Which of 13 crystals of three elements has a cohesive energy of 4.6 eV/atom, within 0.1 eV/atom? We calculate cohesive energy for one candidate at a time, at the r2SCAN level with VASP 6.6.1. Before the present calculations, each structure was relaxed with HSE06+D3. Below, the candidates are listed with their known mean atomic mass.

```
candidate  structure  mean atomic mass (u)
AuCN             R3m                    74
InBiTe3          R3m                   141
SeCO             R3m                    36
InBiS3           R3m                    84
CuCN            P6mm                    30
CSO              R3m                    20
AgCN            P6mm                    45
TeCO             R3m                    52
PNF2          Cmc2_1                    21
InBiSe3          R3m                   112
SiSeS           P2/m                    46
CuCN             R3m                    30
AuCN            P6mm                    74
```

The choice of candidates relies on a trend from earlier results for crystals of three elements: a higher mean atomic mass mostly goes with a lower cohesive energy.

The first candidate, CSO, gives a cohesive energy of 5.0 eV/atom.

Next is SeCO, whose mean atomic mass of 36 u is higher. Its result is 4.7 eV/atom.

This crystal is the one sought, and the search ends after two runs.